The question addressed here is which of 15 crystals of space group F-43m has a Fermi velocity of 5.794 ×10⁵ m/s, within 0.300 ×10⁵ m/s. The Fermi velocity is calculated with PBEsol in VASP for one candidate at a time.

The volume per atom of each candidate, known from earlier calculations, is listed in the following table.

| candidate | volume per atom (Å³) |
|---|---|
| NbAlCuPt | 14.807 |
| LuYMgAl | 23.345 |
| MgZnAgSb | 19.866 |
| Ag2AuSn | 18.448 |
| AlAgPtRu | 14.582 |
| Li2PdSb | 15.575 |
| ZrInFeCo | 14.686 |
| MnNiPdGe | 13.111 |
| AgAu2Bi | 19.860 |
| MnCoIrSi | 12.158 |
| MnCoOsSi | 11.930 |
| MgTaZnRe | 15.682 |
| MnFeCoGe | 11.148 |
| MgZnAgSn | 19.274 |
| NbNiCu2 | 12.751 |

Among crystals of space group F-43m, a larger volume per atom has mostly gone together with a higher Fermi velocity in earlier results, which provides a guide for the search.

Starting with NbAlCuPt, the calculation gives a Fermi velocity of 4.057 ×10⁵ m/s. The result is too low, so a candidate with a larger volume per atom is needed, and MgTaZnRe, at 15.682 Å³, gives 5.595 ×10⁵ m/s. This crystal is therefore the one that was sought, and the search ends here.